**Which pressure gives TiOF2 (P4/mmm) the wanted density**

The question here is which pressure brings the density of TiOF2 (P4/mmm) to 3.075 g/cm³, within 0.006 g/cm³. I ran PBE in Quantum ESPRESSO to find it. The available runs cover 0, 1.5, 3, 4.5 and 6 GPa and nothing in between.

The first run, at 0 GPa, gives 2.947 g/cm³. At this point the value was too low, and it is known that pressure raises the density. Following that, I tried 3 GPa, which gave 3.014 g/cm³. By a linear estimate from the last two runs, the target lies near 5.7 GPa. I run the closest available setting, 6 GPa, and get 3.077 g/cm³. That is close enough, so no further runs were needed.